Using VASP at the PBEsol level, we search for the share of Al replaced by Ga at which the refractive index of Al2O3 (R3m) equals 1.813 within 0.010. Runs could be performed exclusively at 0, 25, 50, 75 and 100 %, and no intermediate settings were considered.

The first run, at 100 %, gives 2.093. A result that is too high at the outermost setting leaves only one direction open. The subsequent run therefore used 50 %, for which the value was 1.946. The straight line through the preceding two runs meets the target at roughly 5 %. At the nearest available setting, 0 %, the result is 1.815. With this result inside the tolerance, the search is complete after three runs in total.